## The biaxial strain in the (0001) plane at which TaMoTe2Se2 (P3m1) reaches a chosen mean nearest-neighbour distance

At which biaxial strain in the (0001) plane does TaMoTe2Se2 (P3m1) have a mean nearest-neighbour distance of 2.6372 Å, within 0.0020 Å? To find out, we run rev-vdW-DF2 calculations in VASP at several settings. Here the available settings are -1.2, 0, +1.2 and +2.4 %, and results exist for no others.

A first calculation at 0 % yields 2.6416 Å.

The result up to now is too high. It is known that stretching a crystal usually moves its atoms apart, so the setting should be changed in that sense, and we therefore try -1.2 %, obtaining 2.6333 Å. The target of 2.6372 Å lies between the results for -1.2 % and 0 %, which are neighbouring settings, yet neither result is within the tolerance. The closer of the two is -1.2 %, with 2.6333 Å, and a straight line between the two results reaches the target at about -0.6 %.